Using PET-OMAD-S in UPET 0.3.1, we calculate the Young's modulus of 13 crystals that contain tantalum one at a time until one comes to 249.5 GPa, within 10.0 GPa.

The following table summarises what earlier calculations tell us about the formation energy of each candidate.

| candidate | structure | formation energy (eV/atom) |
|---|---|---|
| Zr2TaB6 | R-3m | −0.981 |
| TiTaW2 | Pmmm | −0.016 |
| Ta3Ga2 | P4/mbm | −0.328 |
| Ta6VC7 | Immm | −0.647 |
| TaWMo2 | Heusler | −0.124 |
| TaSi5Ge6 | Pmm2 | 0.248 |
| TaWCN | Cm | −0.702 |
| TaNb4C5 | R-3m | −0.641 |
| TaNbRe2Si8 | P-1 | −0.487 |
| TaNbVC2 | R3m | −0.571 |
| Ta3Nb3Ge2 | R32 | −0.280 |
| Ta3Mo3C5N | P2 | −0.422 |
| TaMoN | P3m1 | −0.653 |

Among crystals that contain tantalum, a higher formation energy has mostly gone together with a lower Young's modulus in earlier results. This helps us decide which candidate to try. Our first choice is TaNbVC2. Its Young's modulus is 289.2 GPa. Too high, so we move to a higher formation energy and try TaNbRe2Si8 (−0.487 eV/atom). Its result is 345.4 GPa. For TaNbRe2Si8 the result moved the wrong way, against the rule of thumb, which shows that the formation energy does not settle everything. The search continues. To bring the result down, we choose Ta3Nb3Ge2, whose formation energy is higher at −0.280 eV/atom. The calculation gives 187.2 GPa. Drawing a straight line through the last two points, we expect the target at a formation energy of roughly −0.362 eV/atom. Ta3Ga2, with −0.328 eV/atom, is nearest among those left. Its result is 259.2 GPa. The value agrees with the target within the tolerance, and the search is complete after four runs.